**Matching a desired band gap within a set of crystals of space group C2**

This section shows how to search a set of 9 crystals of space group C2 for a band gap of 3.614 eV, within 0.100 eV. The band gap of each candidate is calculated in turn with PBE+D3 in VASP. The geometry of each crystal was fixed in advance by a relaxation with PBEsol.

Before we begin, we collect the known values of mean atomic mass for all candidates in a table.

| candidate | mean atomic mass (u) |
|---|---|
| In9Pb | 124 |
| Si2GeO6 | 25 |
| Ge3SnO8 | 39 |
| Si9Pb | 46 |
| Si3SnO8 | 28 |
| Al3Ga2P5 | 38 |
| Al3Ga2As5 | 60 |
| Al3Ga2Sb5 | 83 |
| Sn9Pb | 128 |

Among crystals of space group C2, a higher mean atomic mass has mostly gone together with a smaller band gap in earlier results. This helps us decide which candidate to try next.

A first calculation is made for Si2GeO6. The result is 4.748 eV. Since the value is too high, the next candidate should have a higher mean atomic mass. We take Si9Pb (46 u) and find 0.000 eV. If we draw a straight line through the last two results, we expect the target near a mean atomic mass of 30 u. The closest remaining crystal is Si3SnO8 (28 u), which yields 3.582 eV. This crystal therefore meets the target of 3.614 eV, and the search is complete. It took three runs.